The biaxial strain in the (110) plane that gives ZnSnP2 (I-42d) a chosen volume per atom

This entry finds the biaxial strain in the (110) plane at which the volume per atom of ZnSnP2 (I-42d) reaches 23.055 Å³, within 0.050 Å³. Calculations with HSE06 in VASP supply each value. Runs are possible at 0, +1, +2 and +3 % only.

At 0 %, the first calculation gives 22.747 Å³.

So far the result is too low, and stretching a crystal usually gives it more volume. The next run therefore uses +2 % and yields 23.413 Å³.

A straight line through the last two runs reaches the target at about +0.9 %. The nearest available setting is +1 %, and it gives 23.081 Å³.

With this result inside the tolerance, the search concludes after three runs.